## Searching crystals that contain zinc for a chosen band gap

We look for a crystal among 10 crystals that contain zinc whose band gap is 0.760 eV, within 0.070 eV. The band gap is calculated with rev-vdW-DF2, using Quantum ESPRESSO, for one candidate after the other. The crystal structures were relaxed beforehand with r2SCAN, a different method from the one used for these calculations. Here are the candidates with their mean atomic mass, which is known in advance.

| candidate | mean atomic mass (u) |
|---|---|
| MgZnHgTe3 (Imm2) | 112.18 |
| LaZn3Si2 (P6/mmm) | 65.20 |
| Zn2TeS (Cm) | 72.60 |
| Zn2Cd2TeSe3 (Cm) | 90.01 |
| ZnAlGaO4 (Imma) | 32.30 |
| Mg2ZnCdHg2Te6 (Pmm2) | 116.10 |
| Zn2CdTe3 (C222_1) | 104.33 |
| Mg2ZnCdHg2Te6 (Pmn2_1) | 116.10 |
| ZnS (zinc blende) | 48.72 |
| Zn2SeS (Cm) | 60.45 |

The choice of candidate is guided by earlier results for crystals that contain zinc, in which a higher mean atomic mass mostly came with a smaller band gap. First, we calculate ZnAlGaO4. The result is 3.198 eV. Since the result is above the target, we look for a higher mean atomic mass. Mg2ZnCdHg2Te6 (Pmm2), at 116.10 u, gives 0.549 eV. Drawing a straight line through the previous two points, the target should be near a mean atomic mass of 109.43 u. The nearest remaining candidate is MgZnHgTe3, at 112.18 u, which gives 0.600 eV. Too low. The next choice is Zn2CdTe3, with a lower mean atomic mass of 104.33 u, and it yields 0.844 eV. After four runs, the search ends without a match. From the results so far and the rule that guided the search, the crystal we are looking for should have a mean atomic mass between 104.33 u and 112.18 u. However, none of the untried candidates falls in that range. The closest result was that of Zn2CdTe3, at 0.844 eV.